The task is to find, among 14 crystals that contain aluminium, a crystal whose band gap is 1.37 eV, to within 0.10 eV. Each candidate is calculated in turn with PBE+D3 in CP2K 2026.2. These calculations start from structures that had been relaxed with PBE, not with the method used for the values themselves.

We start from the mean atomic mass, which is known for all candidates. It is listed here:

| candidate | mean atomic mass (u) |
|---|---|
| Al3Ga2InN6 (Cm) | 35 |
| Al2CdTe4 (I-4) | 97 |
| Al3Ga2As2P3 (R3m) | 46 |
| AlGa5N6 (Cm) | 38 |
| GaAl3As4 (P2/m) | 56 |
| Al2GaP3 (Cm) | 36 |
| AlGa4Sb3AsP (P1) | 78 |
| Al4As3P (Pmm2) | 45 |
| AlGa5N6 (R3) | 38 |
| Al3GaO6 (R-3) | 25 |
| Al4As3P (Amm2) | 45 |
| Zn2Al3GaO8 (R-3m) | 29 |
| AlGa3As2P2 (Pmm2) | 56 |
| Zn2Al2GaInO8 (C2/m) | 36 |

Earlier results for crystals that contain aluminium show that those with a higher mean atomic mass mostly have a smaller band gap, and this guides the choice of candidates. The first candidate is Al2GaP3, with a band gap of 1.71 eV. Too high. Al4As3P (Amm2), with a higher mean atomic mass of 45 u, comes next. It yields 1.38 eV. That is close enough to 1.37 eV, and the search ends with this crystal.